The aim is to find, among 10 single layers, a crystal whose ionisation energy equals 6.39 eV to within 0.10 eV. Candidates are evaluated successively by HSE06@PBE calculations with GPAW. The crystal structures entering these calculations had been optimized with PBEsol. The band gap of each candidate, known from earlier calculations, is listed below.

\begin{tabular}{lr}
\hline
candidate & band gap (eV) \\
\hline
MgCl2 & 7.494 \\
WMoTe2Se2 & 1.776 \\
ZrTe2O8 & 4.738 \\
YClO & 6.731 \\
LiNbCl6 & 3.866 \\
Na2SnH6O6 & 5.700 \\
ZnHgI4 & 1.890 \\
BiPS3 & 1.448 \\
ZrSn2Se6 & 1.161 \\
PbP & 1.042 \\
\hline
\end{tabular}

Earlier results for single layers show that those with a larger band gap mostly also have a higher ionisation energy. This tendency guides the choice of candidates. The search starts with ZrTe2O8, which gives 10.40 eV. With the result too high, PbP is selected for its smaller band gap (1.042 eV). Its calculated value is 5.57 eV. Drawing a straight line through the last two points, the target corresponds to a band gap near 1.669 eV. Of those left, WMoTe2Se2 is closest at 1.776 eV, and its result is 5.00 eV. Contrary to the rule of thumb, WMoTe2Se2 moved the result away from the target. Evidently the band gap does not account for everything, and the search goes on. With the result too low, LiNbCl6 is selected for its larger band gap (3.866 eV). Its calculated value is 8.44 eV. The linear estimate based on the preceding two results gives a band gap of roughly 2.621 eV. We therefore calculate ZnHgI4 (1.890 eV), the closest remaining candidate, and obtain 6.46 eV. Its result meets the target of 6.39 eV, so this is the crystal that was looked for.